The share of C replaced by P is varied until the lattice parameter a of GeC (zinc blende) comes to 4.63 Å, within 0.01 Å. The runs use PBEsol in GPAW 26.7.0. The search is limited to the settings 0, 6.25, 12.5 and 25 %, since runs are possible there and nowhere else.

At 25 %, the first value is 4.81 Å.

The first run used a setting at one end of the range, and its result was too high. Only settings on one side of it remain. The next run uses 6.25 % and gives 4.63 Å.

That lies within the tolerance around the target of 4.63 Å. The search stops here.